## Target mean nearest-neighbour distance of In2AsP (Cm): scan over share of In replaced by Al

Calculations with PBE in GPAW 26.7.0 were run for In2AsP (Cm) to find the share of In replaced by Al giving a mean nearest-neighbour distance of 2.4095 Å, within 0.0050 Å. Calculations were possible only at 0, 16.7, 66.7, 83.3 and 100 %, so the search was restricted to these settings.

At 66.7 %, the first calculation gave 2.4501 Å.

This came out too high, but one run alone did not show the direction, so a second run followed at 83.3 %, giving 2.4241 Å.

A linear estimate from the last two runs put the target at about 93 %, so we ran at 100 %, the closest setting available. It gave 2.4109 Å.

The value fell within the tolerance around the target of 2.4095 Å, which ended the search.